At what pressure does the mean nearest-neighbour distance of Pd2Si (P6_3/mmc) reach 2.519 Å, within 0.001 Å? Calculations with AM05 in VASP 6.6.1 answer this. We may pick from 0, 1.5, 3, 4.5 and 6 GPa. No other setting can be run.

We start at 4.5 GPa. The result is 2.501 Å. Our value is too low. Because pressure usually brings the atoms closer together, the search moves toward 1.5 GPa. That run gives 2.513 Å. By a straight line through the last two points, the target lies at about 0.0 GPa. The run at 0 GPa, the nearest setting, gives 2.519 Å. Close enough. The target of 2.519 Å is reached, and the search ends after three runs.